## Search over biaxial strain in the (001) plane for the target minimum direct gap of Ti3SnO8 (C2/m)

The aim here is to find the biaxial strain in the (001) plane at which Ti3SnO8 (C2/m) has a minimum direct gap of 1.73 eV, to within 0.01 eV. The runs were done with PBE in CP2K 2026.2. Be aware that the structures were not relaxed with the same method. The relaxation was done earlier with LDA. Bear in mind that we can only look at -1.2, 0, +1.2 and +2.4 %, since those are the settings for which runs can be done here.

Starting from 0 %, the first result is 1.75 eV. The result lies above the target. To learn which way to move, a second run was made at -1.2 %, and it gives 1.82 eV. That step took the value the wrong way. A run on the other side, at +1.2 %, yields 1.73 eV. That is close enough to the target of 1.73 eV, and the search ends.